The aim is to find, among 12 crystals that contain magnesium, one with a band gap of 2.80 eV (tolerance 0.30 eV). Each candidate is calculated in turn with WC in ABINIT. The mean nearest-neighbour distance of each candidate is known from earlier calculations:

| candidate | mean nearest-neighbour distance (Å) |
|---|---|
| MgAl (R-3m) | 2.97 |
| Ca2MgO3 (P-3m1) | 2.28 |
| MgAl (WC type) | 2.99 |
| MgO (rock salt) | 2.11 |
| YMg (CsCl type) | 3.26 |
| MgBe2N2 (P-3m1) | 1.85 |
| RbMgF3 (cubic perovskite) | 2.20 |
| KMgF3 (cubic perovskite) | 2.16 |
| MgBe2P2 (P-3m1) | 2.29 |
| CsMgF3 (cubic perovskite) | 2.27 |
| LiMgPtSn (F-43m) | 2.79 |
| MgIn (P4/mmm) | 3.15 |

The choice is guided by earlier results for crystals that contain magnesium, where a larger mean nearest-neighbour distance mostly came with a smaller band gap.

I started with RbMgF3. Result: 7.11 eV.

Too high, so next a crystal with a larger mean nearest-neighbour distance: LiMgPtSn (2.79 Å), which gives 0.00 eV.

That is below target. Next is MgBe2P2, with a smaller mean nearest-neighbour distance of 2.29 Å. Result: 0.62 eV.

The result is too low. CsMgF3, whose mean nearest-neighbour distance is 2.27 Å and so smaller, gives 6.86 eV.

The result is too high. Ca2MgO3, whose mean nearest-neighbour distance is 2.28 Å and so larger, gives 3.97 eV.

Nothing found. Going by the data collected and the rule the search follows, the window for mean nearest-neighbour distance is 2.28 Å to 2.29 Å, and no remaining candidate sits inside it. The nearest value came from Ca2MgO3: 3.97 eV.